**Searching among crystals that contain germanium for a crystal with a chosen effective electron mass**

Calculations at the PBEsol level in VASP 6.6.1 are used here to find, one by one, which of 12 crystals that contain germanium has an effective electron mass of 0.63 mₑ, within 0.02 mₑ. From earlier calculations, band gap is already known for each candidate:

```
candidate     structure  band gap (eV)
Ge3N4              P31c           2.24
ZrSiGe2O8            C2           4.42
Zn2SiGeAs4           Pc           0.56
CaZnGe2O6        P4/mmm           0.96
GeSnSe3S             P1           1.31
Mg2Ge2SbAs2P         C2           0.65
HfGe4SnO8          P2/m           1.45
SiGeSnCO8          Imm2           2.02
ZrSi2GeO8          Cmm2           2.41
MgGeS3              R-3           0.85
GeSnO4           I4_1/a           1.20
Mg2SiGeP4           I-4           1.29
```

Among crystals that contain germanium, a larger band gap has mostly gone with a larger effective electron mass in earlier results, and the choice here follows this.

The first candidate is HfGe4SnO8, with an effective electron mass of 0.59 mₑ. Too low. Next is SiGeSnCO8, whose band gap of 2.02 eV is larger, with a result of 0.37 mₑ. Against the rule of thumb, SiGeSnCO8 lands further from the target, which shows that band gap alone does not decide. The search continues. Since the result is too low, ZrSiGe2O8 is chosen next for its larger band gap of 4.42 eV, and it gives 0.64 mₑ. Being within the tolerance, this crystal concludes the search.